At which share of Bi replaced by As does the lattice parameter b of BaMg2Bi2 (P-3m1) reach 4.5248 Å, within 0.0200 Å? Calculations with LDA in GPAW answer this. Only the values 0, 25, 50, 75 and 100 % can be sampled in the calculations.

The search begins at 100 %, which gives 4.4249 Å. Run one used the outermost setting, and the value came out too low. The remaining settings are all on one side. The search moved to 50 %. This run gave 4.6025 Å.

A linear estimate from the last two runs puts the target near 72 %. The closest setting is 75 %. It gives 4.5180 Å. The result is within the tolerance, so the search stops. In total we made three runs.